### Choice of share of Sr replaced by Ba for a target lattice parameter b of SrZrO3 (Pnma)

Target: a lattice parameter b of 8.357 Å for SrZrO3 (Pnma), within 0.010 Å. The share of Sr replaced by Ba is varied, and each run is calculated with SevenNet-l3i5 in SevenNet 0.13.0. Runs can be made at 0, 25, 50, 75 and 100 % and at no other settings.

At 0 %, the first run yields 8.297 Å.

With the value of the first run too low at the extreme setting, the search can proceed in one direction only. It continues with 25 %, giving 8.351 Å. With the target of 8.357 Å met within tolerance, no further run is needed. The search took two runs.